Which of these 10 crystals that contain oxygen has a density of 4.295 g/cm³, within 0.200 g/cm³? We calculate the density one candidate at a time with PET-OMAD-S+D3(BJ) in UPET.

Each candidate's mean atomic mass is known in advance, and the list is below.

\begin{tabular}{lrr}
\hline
candidate & structure & mean atomic mass (u) \\
\hline
HfO2 & Pbca & 70.2 \\
Ba2TaBiO6 & R-3 & 76.1 \\
TaVO5 & P2\_1/m & 44.6 \\
MgGeO3 & P4mm & 29.0 \\
MgZn7O8 & Cm & 38.1 \\
TaVO5 & I4mm & 44.6 \\
LiO & P6\_3/mmc & 11.5 \\
Li8ZrSnO8 & Amm2 & 21.9 \\
TaSbO5 & I4mm & 54.7 \\
ZnGeO3 & R-3 & 37.2 \\
\hline
\end{tabular}

We lean on earlier results for crystals that contain oxygen, in which a higher mean atomic mass mostly goes together with a higher density.

The search opens with Ba2TaBiO6. Its density is 8.280 g/cm³. The value is too high, so we went for ZnGeO3, which has a lower mean atomic mass of 37.2 u. It gives 6.337 g/cm³. That is too high, so we moved to a crystal with a lower mean atomic mass: LiO, at 11.5 u. It gives 2.494 g/cm³. Drawing a straight line through the two latest results, the target should sit at a mean atomic mass of roughly 23.5 u. Among those left, Li8ZrSnO8 is nearest at 21.9 u. Its result is 3.621 g/cm³. A linear estimate from the last two results points to a mean atomic mass near 28.1 u. The nearest remaining candidate is MgGeO3 (29.0 u), which gives 4.343 g/cm³. This crystal meets the target of 4.295 g/cm³, which completes the search.